For MgZnO2 (P-6m2), I searched for the biaxial strain in the (0001) plane that sets its volume per atom to 11.01 Å³, within 0.03 Å³, using PET-MAD-S 1.6 in UPET 0.3.1. The settings available to me were limited to -2, -1, 0, +1 and +2 %.

The first calculation, at +2 %, comes out at 11.40 Å³.

So far the value was too high. It is well established that stretching a crystal usually gives it more volume, so the next setting to try was +1 %, and it gave 11.27 Å³.

Fitting a straight line to the last two runs points to about -1.0 %. The nearest setting, -1 %, gives 11.02 Å³.

That is close enough to the target of 11.01 Å³, so the search ends after three runs.